# NbP (WC type): biaxial strain in the (0001) plane required for a given volume per atom

We look for the biaxial strain in the (0001) plane at which NbP (WC type) has a volume per atom of 16.157 Å³, within 0.020 Å³. The runs use SCAN in VASP. Runs can be carried out at 0, +0.5, +1 and +1.5 % and at no other setting.

The search begins at 0 %, where the value is 15.857 Å³. With the value too low, the next setting is chosen on the side indicated by physics: stretching a crystal usually gives it more volume. This gives +1 %, with the result 16.066 Å³. A line through the last two points meets the target at about +1.44 %. The run at +1.5 %, the nearest setting, yields 16.170 Å³. This meets the target 16.157 Å³ within the tolerance. The search ends, having taken three runs.